Here 10 carbon interstitials are searched for a defect formation energy of 3.96 eV, within 0.20 eV. PBE runs in Quantum ESPRESSO take them one after another. For each candidate, earlier calculations have already given the maximum shift of a host atom:

```
candidate  crystal structure                                                                       defect  max. shift of a host atom (Å)
ZnSe                wurtzite                                             C interstitial, cell of 37 atoms                           1.09
Ag                       fcc                                             C interstitial, cell of 28 atoms                           0.10
MnNi3             Cu3Au type                                             C interstitial, cell of 33 atoms                           0.07
HfSiC2                   R3m  C interstitial, +2.25% biaxial strain in the (0001) plane, cell of 29 atoms                           0.53
C                    diamond                                             C interstitial, cell of 33 atoms                           0.63
W3Si5Ge                   Cm                                             C interstitial, cell of 28 atoms                           0.23
Hf4TiCN4                 R3m                                             C interstitial, cell of 31 atoms                           1.29
Ru                       fcc                                             C interstitial, cell of 28 atoms                           0.10
YB2                   P6/mmm     C interstitial, −1% biaxial strain in the (0001) plane, cell of 37 atoms                           0.46
Nb3S4                 P6_3/m                                             C interstitial, cell of 29 atoms                           0.92
```

For carbon interstitials, a larger maximum shift of a host atom has mostly come with a higher defect formation energy in earlier results, and the choice uses this. First up: the C interstitial in ZnSe. Result: 5.17 eV. To bring the value down, the next candidate has a smaller maximum shift of a host atom: the C interstitial in C (0.63 Å). It returns 11.31 eV. Against the tendency, the C interstitial in C landed further from the target. Clearly maximum shift of a host atom alone does not decide. To bring the value down, the next candidate has a smaller maximum shift of a host atom: the C interstitial in MnNi3 (0.07 Å). It returns 0.28 eV. Linear estimate from the last two results: a maximum shift of a host atom near 0.26 Å. Of the remaining candidates, the C interstitial in W3Si5Ge, at 0.23 Å, comes nearest. Result: 4.04 eV. Done in four runs: this crystal is the one that was looked for.